The pressure at which the band gap of ZnS (R3m) comes to 2.26 eV, within 0.03 eV, is sought. Calculations were performed with PBEsol in VASP 6.6.1. No settings other than 0, 3, 6 and 12 GPa were considered in the calculations.

A first run is made at 0 GPa. It gives 2.11 eV. A value that was too low was obtained in the first run, which used one of the two extreme settings. The remaining candidates all lay on one side, and 6 GPa was taken next. The result was 2.41 eV.

A linear estimate through the last two results gives about 3.0 GPa. The closest available setting, 3 GPa, is used next and yields 2.27 eV. This value lies within the tolerance, so the search was concluded after three runs.